Which of these 9 crystals that contain tungsten has a mean nearest-neighbour distance of 2.225 Å, within 0.030 Å? I calculated the mean nearest-neighbour distance one candidate at a time with SevenNet-l3i5 in SevenNet. Each candidate's mean atomic mass is already available. The list:

```
candidate         mean atomic mass (u)
NbWCN (Pmm2)                     75.69
ZrAlWC (P3m1)                    78.51
Cu2Ir2W3Mo (Pm)                 144.88
W3MoO12 (P4/mmm)                 52.47
TiNi2W (P4/mmm)                  87.27
Co3Rh3W2 (Amm2)                 106.65
ZnWO4 (P2/c)                     52.20
AuW (CsCl type)                 190.41
WSiO5 (I4mm)                     41.70
```

For crystals that contain tungsten, previous results show the mean nearest-neighbour distance is mostly larger where the mean atomic mass is higher. We use this to pick the next candidate.

1. First candidate: Cu2Ir2W3Mo. Its mean nearest-neighbour distance comes out at 2.691 Å.
2. Too high. Going to a lower mean atomic mass, I picked TiNi2W (87.27 u), which gives 2.661 Å.
3. That's too high, so next is a crystal with a lower mean atomic mass: WSiO5, at 41.70 u. It gives 1.737 Å.
4. A straight line through the last two results puts the target at a mean atomic mass of about 65.77 u. Among the remaining candidates, NbWCN comes nearest, at 75.69 u. It gives 2.204 Å.

So this crystal is the one, and no further candidates need checking.